# Finding the biaxial strain in the (010) plane that gives Si9Ge7 (Pm) a chosen mean nearest-neighbour distance

At which biaxial strain in the (010) plane does the mean nearest-neighbour distance of Si9Ge7 (Pm) reach 2.3901 Å, to within 0.0030 Å? Calculations with Tersoff in LAMMPS 22 Jul 2025 answer this. Runs are possible only at -2.4, -1.2, 0, +1.2 and +2.4 %.

The first run, at −1.2 %, gives 2.3577 Å.

+1.2 % is tried next because the value so far is too low and stretching a crystal usually moves its atoms apart. The result is 2.3895 Å. That is within the tolerance, so the search ends here.